Looking for a target volume per atom among crystals that contain tantalum

Goal: among 8 crystals that contain tantalum, find one whose volume per atom is 12.004 Å³, allowing 0.030 Å³ either way. We run BLYP in Quantum ESPRESSO for one candidate at a time.

The table below gives the mean atomic mass of each candidate, which is known beforehand.

```
candidate	structure	mean atomic mass (u)
TiTa3C4	Cmmm	79.85
TaMoN2	P6_3/mmc	76.23
Ta3NbC4	Cmmm	85.47
Ta2CN	P-6m2	96.98
Ta3AlC4	Cmmm	77.23
TaC	WC type	96.48
TaN	WC type	97.48
TaC	P6_3/mmc	96.48
```

In earlier results for crystals that contain tantalum, the crystals with a larger volume per atom were mostly the ones with a higher mean atomic mass, so we use the mean atomic mass to guide the search. Our first calculation is for TaMoN2. The result is 10.940 Å³. Since that falls short, we go for a higher mean atomic mass. TaC (WC type), with a mean atomic mass of 96.48 u, gives 12.018 Å³. So this crystal matches within the tolerance, and the search stops here.